We search for the biaxial strain in the (0001) plane at which the minimum direct gap of NaS (P-62m) reaches 1.771 eV within 0.005 eV, computing each run with PBE in VASP 6.6.1. The setup permits runs at 0, +0.8, +1.6 and +2.4 %. No intermediate or further settings enter the calculation.

We start at 0 % and obtain 1.705 eV.

The value from the first run is too low. That run used an extreme setting, so the search moves to the one side left open and tries +0.8 %. The result is 1.739 eV.

From a linear estimate through the last two points, the target lies at about +1.55 %. At the nearest setting, +1.6 %, we find 1.771 eV.

The result meets the target of 1.771 eV within the tolerance, so the search stops here.